Which of the 16 crystals that contain bismuth has a minimum direct gap of 0.9 eV, to within 0.1 eV? Calculations with rev-vdW-DF2 in VASP answer this, taking one candidate at a time.

The table lists the mean nearest-neighbour distance of each candidate as obtained in earlier calculations.

| candidate | structure | mean nearest-neighbour distance (Å) |
|---|---|---|
| BiSBr | Pnma | 2.7781 |
| AgBiHN | R3m | 2.1188 |
| InBi3S6 | R3m | 2.7380 |
| GaGe2BiS5 | P3m1 | 2.6256 |
| Bi2TeO2 | R3m | 2.5743 |
| ScGe2BiS5 | P3m1 | 2.6482 |
| Ge2Bi2Te5 | R3m | 2.9901 |
| LuAl2BiO6 | P4/mmm | 2.0113 |
| Sc2BiIO4 | P4/mmm | 2.2155 |
| GeBi2Se4 | R3m | 2.8418 |
| AgBiS2 | P3m1 | 2.5577 |
| PbBi2Te4 | R-3m | 3.1543 |
| Bi2TeSeS | C2/m | 2.9293 |
| GeBi2As2I2 | R-3m | 2.9877 |
| Ge3Bi2O9 | P6_3/m | 1.8181 |
| GeBi2Te3Se | R3m | 2.9821 |

The choice is guided by earlier results for crystals that contain bismuth, in which a larger mean nearest-neighbour distance was mostly accompanied by a smaller minimum direct gap.

1. The first candidate is AgBiS2, with a minimum direct gap of 1.6 eV.
2. The result exceeds the target. The next candidate has a larger mean nearest-neighbour distance: GeBi2Se4 (2.8418 Å), giving 0.4 eV.
3. A straight line through the last two results puts the target at a mean nearest-neighbour distance of about 2.7234 Å. Of the crystals left, InBi3S6 comes nearest, with 2.7380 Å, and gives 0.7 eV.
4. From a straight line through the two latest results, the mean nearest-neighbour distance sought is about 2.6688 Å, so ScGe2BiS5, whose mean nearest-neighbour distance of 2.6482 Å is nearest among those remaining, is calculated next. It gives 0.9 eV.

This crystal is the one sought, and the search ends after four runs.